For MnFeTe2 (P-3m1), the strain along [0001] under uniaxial stress is varied until the transverse strain comes within 0.1 % of 0.3 %, with each setting calculated in the chgnet package at the CHGNet 0.3.0 level. No setting other than -1, -0.5, +0.5 and +1 % can be used in a run.

The search is started at -0.5 %, where 0.1 % is found.

So far the result is too low. It is known that a crystal that is stretched in one direction usually shrinks across it. The search is therefore moved to -1 %, and 0.4 % is obtained.

This result is accepted as within the tolerance, and the search is concluded.